Which of 15 crystals of space group P4/mmm has a maximum zone-centre phonon frequency without LO shift of 216 cm⁻¹ within 20 cm⁻¹ is determined by MACE-MPA-0+D3(BJ) calculations in MACE, one candidate at a time. Earlier calculations give the bulk modulus of each candidate, listed below.

| candidate | bulk modulus (GPa) |
|---|---|
| Ba2ZrPbO6 | 131.7 |
| TaNbTl2O6 | 205.5 |
| La2ZnSiO6 | 184.7 |
| NaLaZr2O6 | 171.6 |
| Sr2ZrPbO6 | 136.9 |
| Ba2YNbO6 | 131.9 |
| Cs2TaNbO6 | 170.1 |
| SrCaPCl | 46.9 |
| Ca2ZrPbO6 | 145.6 |
| Sr2InSbO6 | 125.1 |
| Sr6SnPbO2 | 48.7 |
| CuAgCl2 | 55.1 |
| NaLaHf2O6 | 178.8 |
| BaSr2Hf3O9 | 167.8 |
| LaTi2AgO6 | 201.2 |

Earlier results for crystals of space group P4/mmm show that those with a higher bulk modulus mostly have a higher maximum zone-centre phonon frequency without LO shift, which guides the choice. First, CuAgCl2 is calculated: 237 cm⁻¹. This is too high, so a crystal with a lower bulk modulus is next: Sr6SnPbO2, at 48.7 GPa. It gives 335 cm⁻¹. The result for Sr6SnPbO2 runs against the rule of thumb and away from the target, showing that more than the bulk modulus counts. The search goes on. Since the value exceeds the target, SrCaPCl follows, with a lower bulk modulus (46.9 GPa) and a result of 229 cm⁻¹. This crystal satisfies the target within tolerance and is the one sought.